AlB2As3 (P-3m1): the pressure that gives a wanted density

Question: which pressure gives AlB2As3 (P-3m1) a density of 4.87 g/cm³, to within 0.01 g/cm³? Runs with UPET at the PET-OMAD-S+D3(BJ) level settle it. The possible settings are 0, 0.5, 1 and 1.5 GPa, and no others.

The run at 0 GPa comes first and gives 4.83 g/cm³.

The value so far is too low. Since pressure raises the density, the next setting is 1 GPa, which gives 4.92 g/cm³.

From a straight line through the last two runs, the estimate is 0.44 GPa. The run at 0.5 GPa, nearest to it, gives 4.87 g/cm³.

That matches 4.87 g/cm³ within tolerance, so the search stops here, after three runs.